To establish the strain along [100] under uniaxial stress at which the density of NiPd2PtSi4 (Pm) equaled 8.546 g/cm³ to within 0.004 g/cm³, a series of PBEsol calculations was run in VASP. Only the settings -1, 0, +1 and +2 % were available for the calculations.

A first calculation was performed at 0 % and yielded 8.595 g/cm³. The value obtained so far was too high. Since stretching a crystal usually lowers its density, the search moved to +1 %, which gave 8.566 g/cm³. A linear estimate from the last two runs placed the target near +1.7 %. The run at +2 %, the closest available setting, yielded 8.547 g/cm³. The target of 8.546 g/cm³ was thus met within the tolerance, and no further runs were made.